Among 12 crystals of space group Pnma, we looked for a crystal with a minimum direct gap of 3.204 eV, within 0.100 eV. Each candidate was calculated separately with r2SCAN+rVV10 in VASP. The geometries came from an earlier relaxation with r2SCAN. The following table lists the mean atomic mass, already known for each candidate.

```
candidate	mean atomic mass (u)
CsGeI3	117.25
HfO2	70.16
Cs2O	93.94
PbF2	81.73
Mg2SiO4	20.10
MgInBr3	75.77
CsPbBr3	115.96
CaInBr3	78.92
NaZnF3	29.07
InCdBr3	93.39
Ca2SiO4	24.61
SrZrO3	45.37
```

Earlier results for crystals of space group Pnma showed that those with a higher mean atomic mass mostly had a smaller minimum direct gap, and this guided the choice of candidates. The calculation for the first candidate, CsGeI3, gave 2.565 eV. Since the value was too low, the next candidate had a lower mean atomic mass. This was Cs2O, with a mean atomic mass of 93.94 u, and it gave 2.074 eV. With Cs2O, the result moved away from the target although the rule of thumb suggested otherwise, so the mean atomic mass was not the only factor at work. The search continued. Because the last result was too low, HfO2, with a lower mean atomic mass of 70.16 u, was calculated next and gave 3.924 eV. Drawing a straight line through the last two results gave a mean atomic mass of about 79.41 u for the target. We chose CaInBr3, whose mean atomic mass of 78.92 u was nearest among those left, and obtained 3.171 eV. This was the crystal we had been looking for, and the search ended there.